### On the choice of pressure for a given volume per atom of Nb2AlC (P6_3/mmc)

The question addressed is which pressure brings the volume per atom of Nb2AlC (P6_3/mmc) to 14.44 Å³, within 0.04 Å³. Answers are obtained from PBE calculations carried out in the unnamed plane-wave code. Calculations are available only at the following settings: 0, 3, 6 and 12 GPa.

The initial setting is 0 GPa. This gives 14.66 Å³. So far the value is too high. It is known that pressure lowers the volume per atom. The search therefore moves to 6 GPa, and the result is 14.20 Å³. A straight line through the last two results reaches the target at about 2.9 GPa. The nearest available setting, 3 GPa, gives 14.42 Å³. With this result inside the tolerance, the search is complete after three runs.